## Screening crystals of three elements for a target effective hole mass

Which of 14 crystals of three elements has an effective hole mass of 0.36 mₑ, within 0.07 mₑ? We calculate the effective hole mass with r2SCAN in the unnamed code, one candidate at a time. The crystal structures had been relaxed with PBE+D3(BJ) before these calculations.

We start from the minimum direct gap of each candidate, which earlier calculations provide. The values are collected below.

```
candidate  structure  minimum direct gap (eV)
AgBiO2          P4mm                    0.753
AlB3As4        P-6m2                    0.676
WMoTe4            Cm                    1.072
In2SeS         P-3m1                    0.979
SiGeN2          P3m1                    1.714
AlB3P4         P-6m2                    0.771
TaSbF8          P2/m                    2.884
Sb2Br3Cl3         Pm                    3.187
LiBiO2          P4mm                    1.965
Ir2Br3Cl3         Pm                    1.487
CdSnO2          P4mm                    1.316
WSeS           P-6m2                    1.643
In2SeS         P-6m2                    0.909
Al2SeS         P-6m2                    2.707
```

We pick candidates with one trend in mind. In earlier results for crystals of three elements, a larger minimum direct gap mostly came with a larger effective hole mass. For Sb2Br3Cl3, our first candidate, the calculation gives 2.03 mₑ. We need a lower result, which points to a smaller minimum direct gap. In2SeS (P-6m2), with 0.909 eV, gives 0.25 mₑ. The last two results, joined by a straight line, point to a minimum direct gap of about 1.050 eV. Among those left, WMoTe4 is closest at 1.072 eV. It gives 1.30 mₑ. From a linear estimate based on the last two runs, the target should lie at a minimum direct gap near 0.926 eV. The closest candidate left is In2SeS (P-3m1), with 0.979 eV. Its result is 0.26 mₑ. This is where the search stops without a match. Going by the results so far and the rule we used to pick candidates, the crystal we want should have a minimum direct gap between 0.979 eV and 1.072 eV. None of the untried candidates falls in that window. The closest we got was In2SeS (P-3m1), with 0.26 mₑ.